Locating the biaxial strain in the (001) plane at which Fe13Co3 (P4/mmm) reaches a set mean nearest-neighbour distance

For Fe13Co3 (P4/mmm), which biaxial strain in the (001) plane brings the mean nearest-neighbour distance to 2.4819 Å, within 0.0020 Å? Each trial is an EAM calculation in LAMMPS. The available settings are -3, -1.5, 0, +1.5 and +3 %. There are no runs at any other setting.

At 0 %, the result is 2.4691 Å. The value so far is too low. Since stretching a crystal usually moves its atoms apart, the next setting to try is +3 %, on the side that this points to. It gives 2.4867 Å. On a straight line through the last two results, the target sits at about +2.2 %. At +1.5 %, the nearest setting, we get 2.4776 Å. +1.5 % and +3 % are neighbouring settings, and the target of 2.4819 Å lies between their results. Neither result is within the tolerance, so no setting qualifies. The closest is +1.5 %, at 2.4776 Å. A straight line between the two results reaches 2.4819 Å at about +2.2 %.